At which share of Te replaced by Se does the mean nearest-neighbour distance of SnTe (rock salt) come to 3.086 Å, within 0.008 Å? This is answered with PET-OMAD-S in UPET 0.3.1. Values can be obtained at 0, 25, 50, 75 and 100 %, but not in between.

Starting at 25 %, the value is 3.106 Å. This is above the target. A second run, at 0 %, is needed to find the direction. It gives 3.140 Å. A straight line through the last two points crosses the target at about 40 %. The run at 50 %, the nearest setting, gives 3.064 Å. The settings 25 % and 50 % are neighbours. The target of 3.086 Å lies between their results. Neither result is within the tolerance. The closest is 25 %, with 3.106 Å. A straight line between the two results reaches the target at about 37 %.